The question was at which biaxial strain in the (0001) plane the density of TiSiC2 (P3m1) reached 3.53 g/cm³, within 0.01 g/cm³. I answered it with calculations using PBE+D2 in ABINIT. Runs were possible at -0.75, 0, +0.75 and +1.5 % and at no other settings.

At 0 %, the first result was 3.56 g/cm³. The result so far was too high, and stretching a crystal usually lowers its density. That pointed to +0.75 % as the next setting, which gave 3.53 g/cm³. With that run inside the tolerance, the search was complete after two runs.